Finding the strain along [001] under uniaxial stress that gives Zr2HfN3 (C2/m) a target volume per atom

To find the strain along [001] under uniaxial stress that brings the volume per atom of Zr2HfN3 (C2/m) to 11.992 Å³ (within 0.005 Å³), I ran a series of SevenNet-0 calculations with SevenNet. The settings available are -3, -2, -1 and 0 %. No other values can be run.

The run at 0 % is the starting point, and it yields 12.100 Å³.
The value so far is too high. Since stretching a crystal usually gives it more volume, the next setting to try is -2 %, and that gives 12.028 Å³.
From the last two results, a straight line hits the target at roughly -3.0 %. The nearest setting, -3 %, gives 11.991 Å³.
That is within the tolerance, so the search stops here.

The table below lists every run from above in the order it was carried out.

```
strain (%)	volume per atom (Å³)
0	12.100
-2	12.028
-3	11.991
```